For MnFe2Ni9 (Cmmm), the pressure is varied until the maximum atomic spin moment reaches 3.062 μB within 0.004 μB. Each run is a PBEsol calculation in GPAW. The data set covers 0, 3, 6 and 9 GPa and no intermediate settings.

A first calculation at 0 GPa yields 3.122 μB. With the first run at an extreme setting and a result above the target, there is no room to go further out. The search continues with 3 GPa and obtains 3.092 μB. A linear estimate from the previous two runs gives about 6.0 GPa. Next comes 6 GPa, the nearest available setting, with 3.064 μB. With the target of 3.062 μB met within the tolerance, the search ends.

The table below lists every run described above, in the order in which they were made.

<table>
<tr><th>pressure (GPa)</th><th>max. spin moment of an atom (μB)</th></tr>
<tr><td>0</td><td>3.122</td></tr>
<tr><td>3</td><td>3.092</td></tr>
<tr><td>6</td><td>3.064</td></tr>
</table>